## Searching crystals of space group P3m1 that contain selenium for a given band gap

Among 12 crystals of space group P3m1 that contain selenium, I look for one with a band gap of 0.640 eV, allowing 0.060 eV either way. Each candidate is calculated separately with PBE+D3 in GPAW 26.7.0. For the structures themselves I relied on a prior relaxation with PBE. I do not need to calculate the mean atomic mass. It is known for all candidates and listed here.

| candidate | mean atomic mass (u) |
|---|---|
| Cd4TeSeS2 | 90.04 |
| ZnCd2TeSe2 | 95.96 |
| MgZnSe2 | 61.91 |
| Cd2TeSe | 107.85 |
| MgCd2TeSe2 | 89.11 |
| Ca2Zn2SeS3 | 48.26 |
| Zn2Be2SeS3 | 40.49 |
| ZnCdSe2 | 83.93 |
| Zn2TeSe | 84.33 |
| Mg4TeSeS2 | 45.99 |
| Hg4TeSeS2 | 134.13 |
| MgCdSe2 | 73.66 |

For crystals of space group P3m1 that contain selenium, earlier results suggest that the band gap is mostly smaller where the mean atomic mass is higher. I let this guide the search.

The first candidate is Hg4TeSeS2. Its band gap comes out as 0.000 eV.

The value falls short of the target, so I move to Cd2TeSe, whose mean atomic mass of 107.85 u is lower. The calculation gives 0.174 eV.

That is too low, so I turn to a crystal with a lower mean atomic mass: Cd4TeSeS2, whose mean atomic mass is 90.04 u. It gives 0.000 eV.

The rule of thumb fails for Cd4TeSeS2: its result lies further from the target. So the mean atomic mass is only part of the picture, and I keep searching. Since the value is too low, I choose a crystal with a lower mean atomic mass, namely MgZnSe2 at 61.91 u. Its result is 1.562 eV.

Fitting a straight line through the two latest results, I estimate a mean atomic mass of about 78.51 u. No remaining crystal is closer than MgCdSe2, with 73.66 u, which gives 1.297 eV.

Since the value is too high, I choose a crystal with a higher mean atomic mass, namely MgCd2TeSe2 at 89.11 u. Its result is 0.690 eV.

That matches the target of 0.640 eV, and I stop after six runs.